### Selecting, from crystals of space group Cm, a crystal of given band gap

Which of 15 crystals of space group Cm has a band gap of 3.1 eV, within a tolerance of 0.1 eV? To answer this, the band gap of individual candidates is calculated in turn with PBE in VASP 6.6.1. For each candidate, the formation energy has been determined in previous calculations, as summarised in the table below.

```json
[
  {"candidate": "AlGa4N5", "formation energy (eV/atom)": -0.6461},
  {"candidate": "Sc3AlInN5", "formation energy (eV/atom)": -1.2425},
  {"candidate": "Y3AlInN5", "formation energy (eV/atom)": -1.1059},
  {"candidate": "Cs4SnPbSe6", "formation energy (eV/atom)": -0.8685},
  {"candidate": "CsLaZrHfO6", "formation energy (eV/atom)": -3.1926},
  {"candidate": "Ga4As3P", "formation energy (eV/atom)": -0.3599},
  {"candidate": "GePb2C", "formation energy (eV/atom)": 0.9347},
  {"candidate": "CsRbSnI4Br2", "formation energy (eV/atom)": -1.1225},
  {"candidate": "Sn4TeSeS6", "formation energy (eV/atom)": -0.3037},
  {"candidate": "GaBSb2", "formation energy (eV/atom)": 0.4966},
  {"candidate": "LiPSe2", "formation energy (eV/atom)": -0.4985},
  {"candidate": "La4S5O", "formation energy (eV/atom)": -2.3790},
  {"candidate": "Al3In3Sb4P2", "formation energy (eV/atom)": -0.1373},
  {"candidate": "Ga3InAs4", "formation energy (eV/atom)": -0.2905},
  {"candidate": "YGaIn2N4", "formation energy (eV/atom)": -0.3743}
]
```

In selecting candidates, use is made of the observation, based on earlier results for crystals of space group Cm, that a higher formation energy is mostly associated with a smaller band gap.

The calculation for Y3AlInN5, taken first, gives 1.8 eV. The result is below the target, which points to a crystal with a lower formation energy. For La4S5O, with a formation energy of −2.3790 eV/atom, the value obtained is 2.2 eV. To raise the result, a candidate with a lower formation energy is selected, namely CsLaZrHfO6 (−3.1926 eV/atom). It yields 3.1 eV. The result matches the target of 3.1 eV within the tolerance, so this crystal is identified as the one sought.